## Finding the biaxial strain in the (0001) plane at which ScGa2InO6 (R3) reaches a target minimum direct gap

Calculations with PBE in SIESTA 5.4.2 were used to determine the biaxial strain in the (0001) plane at which ScGa2InO6 (R3) attains a minimum direct gap of 2.11 eV, within 0.03 eV. Only the settings 0, +1, +2 and +3 % are accessible in the present set of runs.

We started at 0 %, which gives 2.69 eV.

+2 % was tried next, because the first run, made at the end of the range of settings, gave a value that was too high and left candidates on one side only. It gave 2.30 eV.

At +3 %, the setting closest to the linear estimate of +3.0 %, the result is 2.11 eV.

The result agrees with the target of 2.11 eV within the tolerance, so the search stopped here.